Among 15 crystals of three elements, we look for one with a mean nearest-neighbour distance of 2.35 Å, to within 0.03 Å. Calculations use PET-OMat-S in UPET, one candidate per run.

For each candidate, the mean atomic mass is known in advance:

```
candidate  structure  mean atomic mass (u)
ZrSiGe2          R3m                    66
Al3As2P           Cm                    44
NiAgSn        I4/mmm                    95
AgAuPt2         P2/m                   174
GaFe3Bi         R-3m                    89
GaIn2As3      P6_3mc                    87
ScTi2N      P6_3/mmc                    39
Al2FeIr      Heusler                    76
CrSnO4          Cmmm                    39
Ti5C2N3        P-6m2                    31
Cd5Te4S          R3m                   110
ScTiN2          P4mm                    30
V2RuRe       Heusler                    97
Ca2ZnPt         Amm2                    85
Si10GePb          Cm                    47
```

Among crystals of three elements, a higher mean atomic mass has mostly gone with a larger mean nearest-neighbour distance in earlier results, and this guides which candidate we try. The calculation for GaIn2As3, our first candidate, gives a mean nearest-neighbour distance of 2.59 Å. That result is too high, so a crystal with a lower mean atomic mass comes next: Si10GePb, whose mean atomic mass is 47 u. It gives 2.40 Å. The last value is too high. A lower mean atomic mass points to ScTi2N, at 39 u, which gives 2.34 Å. This crystal meets the target, and the search ends after three runs.